This entry records a search over pressure for AlBN2 (P-3m1). The target is an effective electron mass of 0.50 mₑ, within 0.02 mₑ, and each run is a PBEsol+D3 calculation in GPAW 26.7.0. The geometries come from an earlier relaxation with PBE+D3(BJ). The available runs cover 0, 1.5, 3, 4.5 and 6 GPa and nothing in between.

The run at 0 GPa comes out at 0.84 mₑ. My first run used a setting at one end of the available range, and the value came out too high. That left only the settings on one side. I ran 3 GPa next, and it gave 0.62 mₑ.

By a linear estimate from the last two runs, the target lies near 4.6 GPa. I run the closest available setting, 4.5 GPa, and get 0.56 mₑ. From a straight line through the last two runs I expect the target near 6.0 GPa, so I go to 6 GPa, the closest available. The result is 0.51 mₑ. That is within the tolerance, so I ended the search here after four runs.

Each run discussed in this entry appears in the following table, in the order it was made.

```json
[
  {"pressure (GPa)": 0, "electron mass (mₑ)": 0.84},
  {"pressure (GPa)": 3, "electron mass (mₑ)": 0.62},
  {"pressure (GPa)": 4.5, "electron mass (mₑ)": 0.56},
  {"pressure (GPa)": 6, "electron mass (mₑ)": 0.51}
]
```